## Target strain normal to the plane for Hf2TiNbN4 (R3m): search over biaxial strain in the (0001) plane

The biaxial strain in the (0001) plane is sought at which Hf2TiNbN4 (R3m) has a strain normal to the plane of 1.097 %, to within 0.200 %. The strain normal to the plane is calculated with PET-OMAD-S using UPET 0.3.1. Calculations are available only at the following settings: -2, -1, +1 and +2 %.

A first calculation at -2 % gives 2.243 %.

It is known that a crystal that is stretched in a plane usually gets thinner across it. As the value was too high, the search moved to +1 %, and the result was -1.042 %.

A linear estimate based on the last two runs points to about -1.0 %, and the nearest available setting, -1 %, yields 1.107 %.

This lies within the tolerance of the target value, and the search ends here.

For reference, the runs are tabulated below in the order in which they were made.

```
strain (%)  normal strain (%)
-2                      2.243
1                      -1.042
-1                      1.107
```